We look among 9 crystals of space group Cmmm for a Fermi velocity of 7.175 ×10⁵ m/s within 0.100 ×10⁵ m/s, calculating one candidate after another with PBE in SIESTA.

Volume per atom for each candidate, from earlier calculations:

```
candidate  volume per atom (Å³)
Fe2CoCu                   11.65
Ni3Ag                     12.66
Fe2CoPt                   12.90
TaW3                      16.65
TiTaSi2                   15.41
VW3                       15.53
NbRu                      16.04
AgW                       16.91
CuRh                      13.43
```

Earlier results for crystals of space group Cmmm show that those with a larger volume per atom mostly have a higher Fermi velocity. This guides the choice. Fe2CoCu comes first and yields 3.207 ×10⁵ m/s. Below the target, so a larger volume per atom is needed: TaW3, at 16.65 Å³, gives 7.204 ×10⁵ m/s. So this crystal is the one sought.